## Screening crystals of space group R3 that contain oxygen for a target band gap

Using PBE in CP2K 2026.2, candidates from 13 crystals of space group R3 that contain oxygen are calculated one after another until one has a band gap of 1.814 eV, within 0.200 eV. Known formation energy of the candidates, from earlier calculations, is listed below.

| candidate | formation energy (eV/atom) |
|---|---|
| Al3BiO6 | -2.3253 |
| In2GeSnO6 | -1.3388 |
| ScAl2GaO6 | -2.7688 |
| HfCd2SnO6 | -1.9242 |
| LuSc2AlO6 | -3.3447 |
| Na2Nb2Se3O3 | -1.3975 |
| AlRuBi2O6 | -1.3206 |
| Na2HfMoO6 | -2.4398 |
| Y2AlInO6 | -2.8286 |
| AlBi3O6 | -1.4953 |
| MgZr2ZnO6 | -2.8161 |
| LaLuYScO6 | -3.4253 |
| HfTiAlCuO6 | -2.6522 |

Guide for crystals of space group R3 that contain oxygen, from earlier results: a higher formation energy mostly comes with a smaller band gap.

The search starts with AlRuBi2O6, which gives 0.000 eV.

Too low, so next is Na2HfMoO6, with its lower formation energy (-2.4398 eV/atom). It comes out at 1.681 eV.

The match to 1.814 eV identifies this crystal as the one sought. Two runs were made in all.